Calculations with AM05 in SIESTA are used to find the biaxial strain in the (10-10) plane at which AlAs (wurtzite) has a density of 3.73 g/cm³. A deviation of up to 0.01 g/cm³ is accepted. Runs can only be done at -3, -2, -1 and 0 %.

The search starts at 0 %. The result is 3.63 g/cm³. So far the result is too low. It is known that stretching a crystal usually lowers its density. This points to -2 % as the next setting, which gives 3.73 g/cm³. That lies within the tolerance around the target of 3.73 g/cm³. The search stops here.